For SnO2 (rutile), the aim is to find the share of Sn replaced by Zr at which the effective hole mass comes to 1.95 mₑ within 0.03 mₑ. Calculations with PBEsol, carried out in VASP, settle the matter. Runs are possible at no settings other than 0, 25, 50, 75 and 100 %, so the question can be answered only to within the spacing of this set.

The first run, at 25 %, gives 1.59 mₑ. This is too low, and since a single run does not show which way to go, a second run is made at 75 %. It gives 1.86 mₑ. On a linear estimate based on the last two runs the target lies at roughly 92 %. Of the settings available, 100 % comes closest, and there the result is 1.94 mₑ. This lies within the tolerance, and the search ends here.